# Which of the films with (11-20) faces that contain selenium has the wanted minimum direct gap?

Which of 11 films with (11-20) faces that contain selenium has a minimum direct gap of 2.26 eV, within 0.07 eV? We calculate the minimum direct gap with PBEsol in VASP 6.6.1, one candidate at a time. The mean nearest-neighbour distance of each candidate is known from earlier calculations and is listed below.

| candidate | crystal structure | film | mean nearest-neighbour distance (Å) |
|---|---|---|---|
| Mg5SeS4(11-20) | R3m | 8.1 Å | 2.40 |
| Li2Ga2SeS3(11-20) | – | 8 Å, Se at the surface | 2.26 |
| CdSe(11-20) | wurtzite | 6.5 Å | 2.59 |
| InAgSe2(11-20) | R-3m | 7.9 Å | 2.45 |
| Pb5SeS4(11-20) | R-3m | 4.2 Å | 2.71 |
| ZnCdSe2(11-20) | P3m1 | 8.3 Å | 2.45 |
| Hg2TeSe(11-20) | R3m | 11.2 Å | 2.66 |
| Zn2SeS(11-20) | R3m | 3.9 Å | 2.28 |
| GeSn2Te2Se(11-20) | P3m1 | 4.3 Å | 2.75 |
| MgCd3Se3S(11-20) | R3m | 4.2 Å | 2.50 |
| Cd5Te4Se(11-20) | R3m | 4.5 Å | 2.69 |

In earlier results for films with (11-20) faces that contain selenium, the mean nearest-neighbour distance and the minimum direct gap mostly move in opposite directions, so a larger mean nearest-neighbour distance points to a smaller minimum direct gap. This guides the choice. The search starts with Cd5Te4Se(11-20), which gives 1.95 eV. Too low. The next choice is CdSe(11-20), with a smaller mean nearest-neighbour distance of 2.59 Å, and it yields 1.76 eV. For CdSe(11-20), the value moved away from the target, contrary to the rule of thumb. This shows that the mean nearest-neighbour distance does not decide everything, and we continue. Since the result is below the target, we look for a smaller mean nearest-neighbour distance. MgCd3Se3S(11-20), at 2.50 Å, gives 2.20 eV. With a result this close to 2.26 eV, this crystal is the answer, found after three runs.